Calculations with PBE in Quantum ESPRESSO 7.5 are used to find a suitable biaxial strain in the (11-20) plane for Mn2CoNiSb2 (R3m). The target is a maximum atomic spin moment of 3.421 μB. The tolerance is 0.006 μB. Only the settings -1.6, -0.8, 0, +0.8 and +1.6 % are available for runs.

Run one uses +0.8 %. It yields 3.455 μB. The target is lower than this result. A second point is needed to find the direction. At 0 %, the value is 3.434 μB. Fitting a straight line to the last two runs gives an estimate of -0.50 %. The run is made at -0.8 %, the nearest available setting. The result is 3.406 μB. The search ends without a match. The settings -0.8 % and 0 % are adjacent, and their results bracket the target of 3.421 μB. Neither is close enough. The nearest result is 3.434 μB, from 0 %. Interpolating linearly between them gives about -0.37 %.